**Dependence of the volume per atom of Zn3Hg5SeS7 (P3m1) on the biaxial strain in the (11-20) plane**

Calculations with PET-MAD-S 1.6, performed in UPET, are used to find the biaxial strain in the (11-20) plane at which Zn3Hg5SeS7 (P3m1) has a volume per atom of 23.65 Å³, allowing a deviation of 0.01 Å³. Calculations are available only at the settings -1.5, -1, -0.5 and 0 %.

Starting at -0.5 %, the calculation produces 23.83 Å³. At this stage the value was too high. It is known that stretching a crystal usually gives it more volume. The search therefore turned to -1.5 %, and the result was 23.65 Å³. This is close enough to the target of 23.65 Å³, and the search stops.